### Finding the pressure that gives ScAl2GaN4 (Cm) a set lattice parameter b

Using PBE in VASP, we searched for the pressure giving a lattice parameter b of 3.229 Å for ScAl2GaN4 (Cm), to within 0.003 Å. Only the settings 0, 2.5, 5, 7.5 and 10 GPa were accessible to the calculations.

At 0 GPa, the first result was 3.244 Å. 2.5 GPa came next and gave 3.229 Å. It was chosen because the value had been too high and pressure usually shortens the lattice parameters. The value was within the tolerance, which ended the search.